Calculations with LDA, run in the unnamed code, are used here to find the strain along [100] under uniaxial stress that brings the volume per atom of AlAgTe2 (I-42d) to 29.09 Å³ within 0.02 Å³. Here the choice is restricted: a run can be set up at -1.5, 0, +1.5 and +3 %, but nowhere else.

The search opens at +1.5 %, with a result of 29.04 Å³.

The result so far is too low, and physics points the way: stretching a crystal usually gives it more volume. Moving accordingly to +3 % gives 29.13 Å³.

The search ends without a match. The settings +1.5 % and +3 % are neighbours, and the target of 29.09 Å³ lies between their results, yet neither comes within the tolerance. The closer of the two is +3 %, with 29.13 Å³, and a straight line between the two results reaches the target at about +2.3 %.